For Hf (hcp) we set out to find the thickness of a film with (0001) faces at which its mean nearest-neighbour distance reaches 3.1010 Å, within 0.0010 Å, by calculation with PET-OMat-S in UPET. The calculations could only be carried out at 7.6, 12.6, 17.7 and 22.7 Å, so the answer has to be read from these settings.

The first run, at 22.7 Å, gave 3.1103 Å. Since the first result was too high and had come from a setting at the edge of the range, every remaining candidate lay on a single side of it. The search moved to 17.7 Å, and this run gave 3.1069 Å.

Since the previous step moved the right way without reaching the target, the next run was placed further on, at 12.6 Å, giving 3.1010 Å. The result matches the target of 3.1010 Å within the tolerance, and with three runs made the search was finished.